# Finding the strain along [001] under uniaxial stress that gives SnO2 (rutile) a chosen band gap

For SnO2 (rutile), we look for the strain along [001] under uniaxial stress that gives a band gap of 3.467 eV, to within 0.010 eV. Each run is a PBE0@PBE calculation in GPAW. We did not relax the structures with the same method: that step had already been done with PBEsol. The choice is restricted to -3, -2, -1 and 0 %, since these are the only settings at which a run can be made.

The search opens with a run at 0 %, which gives 3.435 eV. An extreme setting was used first, and it produced a value below what we want. The search can only go one way from there. The next run, with -2 %, gives 3.576 eV. The target is caught between -2 % and 0 %. A run at -1 %, in between, gives 3.507 eV. Here the search cannot succeed. The target of 3.467 eV falls between the results for the adjacent settings -1 % and 0 %, and neither is within the tolerance. The nearer result belongs to 0 % and is 3.435 eV. A straight-line estimate puts the target at about -0.4 %.